This entry records a search for the strain along [010] under uniaxial stress at which Ge3Sn2Te3S2 (Cm) attains a volume per atom of 27.070 Å³ to within 0.006 Å³, using r2SCAN in VASP 6.6.1. Calculations for this entry are available only at -2.4, -1.6, -0.8 and 0 %.

The first run, at 0 %, gives 27.192 Å³. Given that stretching a crystal usually gives it more volume, a result that is too high calls for a move toward -1.6 %. The run there gives 27.116 Å³. A straight line through the last two runs reaches the target at about -2.57 %. The nearest available setting is -2.4 %, which gives 27.069 Å³. The value is close enough to the target of 27.070 Å³, which ends the search after three runs.